A crystal with a chosen formation energy among crystals that contain iron

The task is to find, among 13 crystals that contain iron, a crystal whose formation energy is -0.78 eV/atom within 0.10 eV/atom. Calculations with PBEsol in SIESTA treat one candidate after another. Known from earlier work, the mean nearest-neighbour distance of each candidate is shown below.

| candidate | mean nearest-neighbour distance (Å) |
|---|---|
| FeSbO4 (I-4m2) | 2.0149 |
| MnGa2FeF10 (C2/m) | 1.8997 |
| Fe5Pt3 (Im-3m) | 2.5830 |
| Sr2MnFeO6 (P4/mmm) | 2.0514 |
| TaFeO4 (I-4m2) | 1.9677 |
| LaFe2Ge2 (I4/mmm) | 2.5100 |
| FeCuP2O7 (C2) | 1.6306 |
| FePt (WC type) | 2.6565 |
| Fe5Co4Pd (P4/mmm) | 2.4442 |
| Mn2FeNi4Pt (Pmm2) | 2.4908 |
| FeP (Pnma) | 2.2134 |
| FeCu (WC type) | 2.4741 |
| Fe5Co4Ni (P4/mmm) | 2.4272 |

Earlier results for crystals that contain iron show that those with a larger mean nearest-neighbour distance mostly have a higher formation energy. This guides the choice among the candidates.

For TaFeO4, calculated first, the result is -2.29 eV/atom. The result is below the target. We turn to Fe5Co4Ni, whose mean nearest-neighbour distance is larger at 2.4272 Å, and obtain -0.01 eV/atom. A straight line through the last two results puts the target at a mean nearest-neighbour distance of about 2.2720 Å. Of the remaining candidates, FeP comes nearest, with 2.2134 Å, and it gives -0.71 eV/atom. This result lies within the tolerance, which identifies the crystal being searched for.